Finding the pressure that gives Fe2Co2N (P4/mmm) the wanted lattice parameter a

I need the pressure at which Fe2Co2N (P4/mmm) has a lattice parameter a of 3.726 Å, with a tolerance of 0.003 Å. To find it I ran PBE calculations in VASP 6.6.1 at several settings. My runs are limited to 0, 2.5, 5, 7.5 and 10 GPa.

At 0 GPa the result is 3.784 Å. It is known that pressure usually shortens the lattice parameters. The value I have is too high, so I stepped to 5 GPa on the appropriate side and obtained 3.754 Å. A straight line through the last two runs reaches the target at about 9.7 GPa. The nearest available setting is 10 GPa, which gives 3.726 Å. That is within tolerance, so I stopped there.